Our task is to locate the biaxial strain in the (001) plane that brings the density of InFeCo2 (Heusler) to 9.42 g/cm³, within 0.01 g/cm³, by means of PBEsol calculations in SIESTA. Calculations are available only at the following settings: -1.5, 0, +1.5 and +3 %.

A first calculation at +1.5 % gives a value of 9.25 g/cm³. We know from physics that stretching a crystal usually lowers its density. With the present value too low, the appropriate next setting is 0 %, and the calculation there gives 9.34 g/cm³. From a linear estimate based on the last two runs, the target should be reached at about -1.3 %. The run at -1.5 %, the nearest possible setting, gives 9.42 g/cm³. This value is close enough to 9.42 g/cm³, and the search is complete after three runs.